### Locating a prescribed Fermi velocity within crystals of two elements

Among 13 crystals of two elements, the search looks for a Fermi velocity of 5.758 ×10⁵ m/s, allowing 0.400 ×10⁵ m/s. Each candidate is calculated separately with PBE in PySCF 2.15.1. The geometries had been relaxed with r2SCAN before the present calculations.

For each candidate, the mean atomic mass is known in advance. The table lists it.

| candidate | mean atomic mass (u) |
|---|---|
| BP (WC type) | 20.9 |
| CdTe (rock salt) | 120.0 |
| TiSb (P6_3/mmc) | 84.8 |
| AgMo (Cmmm) | 101.9 |
| HfIr3 (Cu3Au type) | 188.8 |
| SiSn (rock salt) | 73.4 |
| HfW (R-3m) | 181.2 |
| HfW (P4/mmm) | 181.2 |
| HfW (CsCl type) | 181.2 |
| SiSn (NiAs type) | 73.4 |
| BP (rock salt) | 20.9 |
| HfRh3 (Cu3Au type) | 121.8 |
| TiSb (NiAs type) | 84.8 |

The choice of the next candidate follows a trend from earlier results for crystals of two elements: where the mean atomic mass is higher, the Fermi velocity is mostly lower.

For SiSn (rock salt), the first candidate, the Fermi velocity is 12.930 ×10⁵ m/s. The result exceeds the target. Next comes HfW (R-3m), whose mean atomic mass is higher at 181.2 u. Result: 4.639 ×10⁵ m/s. Since the value is below the target, the search moves to a lower mean atomic mass. HfRh3, at 121.8 u, yields 4.297 ×10⁵ m/s. HfRh3 moved the value away from the target. The mean atomic mass is therefore not the only factor, and the search continues. Since the value is below the target, the search moves to a lower mean atomic mass. AgMo, at 101.9 u, yields 5.897 ×10⁵ m/s. With this result inside the tolerance, the crystal is identified and the search is complete after four runs.